**Selecting from crystals that contain cadmium by Young's modulus**

We search 12 crystals that contain cadmium for a Young's modulus of 69 GPa within 3 GPa, calculating each candidate separately with r2SCAN in VASP.

The following table lists the volume per atom for each candidate, taken from earlier calculations.

| candidate | structure | volume per atom (Å³) |
|---|---|---|
| Cd4TeSe2S | P-42m | 29.49 |
| Cd2SiGeAs4 | I-4 | 24.65 |
| CdPbP2 | I-42d | 27.07 |
| Cd4TeSeS2 | Pm | 28.51 |
| AlCdAgHgTe4 | I-4 | 32.99 |
| Cd2TeSe | P3m1 | 32.03 |
| Be4CdSe3S2 | I-4m2 | 18.01 |
| MgCdAg2 | Heusler | 18.32 |
| CdTe | rock salt | 28.16 |
| MgBeCd2Te4 | P3m1 | 31.72 |
| Y2CdSe4 | spinel | 28.85 |
| Cd2SnO4 | spinel | 13.99 |

Earlier results for crystals that contain cadmium show that those with a larger volume per atom mostly have a lower Young's modulus. This guides the choice among the candidates.

Be4CdSe3S2 comes first and gives a Young's modulus of 109 GPa. Since the value is too high, we move to a larger volume per atom and calculate CdPbP2 (27.07 Å³), which yields 68 GPa. With this result inside the tolerance, the search is complete.